The strain normal to the plane of Ti3VSi8 (C222) is calculated at several values of biaxial strain in the (001) plane with PBEsol in VASP 6.6.1, until it reaches -0.502 % to within 0.060 %. Runs can be carried out at -2, -1, +1 and +2 %, and nowhere in between.

A first run at -2 % yields 0.722 %. At this stage the result is too high. It is known that a crystal that is stretched in a plane usually gets thinner across it, so the search moved to -1 %, which gave 0.345 %. The last two runs, joined by a straight line, reach the target at approximately +1.2 %. The next run is therefore at +1 %, which gives -0.346 %. Continuing in the same direction, the next run at +2 % gives -0.665 %. The search stops here with no setting inside the tolerance. Between the neighbouring settings +1 % and +2 % the result passes -0.502 %, and a straight line through the two results reaches it at roughly +1.5 %. The closest actual result is that of +1 %, -0.346 %.